Which of 10 crystals that contain germanium has a Debye temperature of 222.36 K, to within 20.00 K? To answer this, the Debye temperature is calculated for individual candidates in turn, using r2SCAN in the unnamed code. Earlier calculations provide the volume per atom for each candidate. These values are given in the following table.

```
candidate           volume per atom (Å³)
Ca3GeS (Imma)                     28.427
Si3Ge3N8 (C2)                     10.380
Si7Ge (Pmm2)                      20.444
Si7Ge4Sn (Cm)                     22.008
Ge3Sn5 (P-43m)                    30.416
ZnCu2GeTe4 (I-42m)                27.200
Si3GeSn2N8 (Pm)                   12.594
Cr3Ge2 (P-6m2)                    13.680
VMoSi2Ge2 (Aem2)                  13.865
GeSnO4 (P-42_1m)                  10.655
```

Previous results for crystals that contain germanium suggest that a larger volume per atom is mostly accompanied by a lower Debye temperature. The next candidate is chosen on this basis.

1. The first candidate is Si3GeSn2N8, whose Debye temperature comes out as 552.63 K.
2. Since the result exceeds the target, the next candidate should have a larger volume per atom. This is ZnCu2GeTe4 (27.200 Å³), which gives 231.77 K.

This is the crystal in question, and no further candidates are examined.